Aim of this series: the biaxial strain in the (001) plane giving AlTlNi6N2 (P4/mmm) a volume per atom of 11.197 Å³ within 0.010 Å³, found from runs with r2SCAN in the unnamed code. The runs were limited to 0, +0.75, +1.5 and +2.25 %. No other settings were possible.

The series began at 0 %, with a result of 11.024 Å³. So far the result was too low. It is known that stretching a crystal usually gives it more volume. On that basis +1.5 % was chosen next. It gave 11.195 Å³. The result lay within the tolerance, so the search stopped there.